### Lattice parameter c of FeNiB (Fmmm) as a function of share of Fe replaced by Co

Question: at which share of Fe replaced by Co does the lattice parameter c of FeNiB (Fmmm) reach 7.1286 Å, within 0.0100 Å? We answer this with PBEsol calculations in VASP 6.6.1. Runs can be done at 0, 25, 75 and 100 % and nowhere else. Any answer has to come from one of these settings.

Starting point: 75 %. This gives 7.0058 Å.
The result lies below the target. A second run at 100 % should show the direction. It gives 6.9393 Å.
A linear estimate from the last two points puts the target near 29 %. We run 25 %, the closest setting. It gives 7.0637 Å.
The direction was right, but the step was too small. The next run is at 0 %, and it gives 7.1314 Å.
That is within the tolerance of the target. The search ends here.
If exactly 7.1286 Å is needed, interpolation points to about 1.0 %.